For KLaTi2O6 (Amm2), the task is to find the biaxial strain in the (001) plane at which the mean nearest-neighbour distance equals 2.0764 Å to within 0.0020 Å. The runs below are PBEsol+U calculations done in VASP. Keep in mind that the settings are fixed in advance. Only -2, -1, 0, +1 and +2 % can be used.

The search begins with a run at 0 %, which gives 2.1029 Å. To correct a value that is too high, we use the fact that stretching a crystal usually moves its atoms apart. This leads to −1 %, and the run gives 2.0905 Å. A linear estimate from the last two runs puts the target near −2.1 %. The nearest setting we can use is −2 %. It gives 2.0777 Å. This meets the tolerance, and the search finishes.